The biaxial strain in the (0001) plane at which the in-plane stress of HfTi2Mo3N6 (P3m1) equals −8.9 GPa within 0.8 GPa is sought. Calculations are carried out with PET-OMAD-S in UPET 0.3.1. No setting other than -1.6, -0.8, +0.8 and +1.6 % can be used in a run.

The first run is made at −0.8 % and gives −4.1 GPa. So far the result is too high. It is known that more stretching needs more tensile stress. The search is therefore moved to −1.6 %, and −8.6 GPa is obtained. The target is met at −1.6 %, where the value is −8.6 GPa. The search required two runs.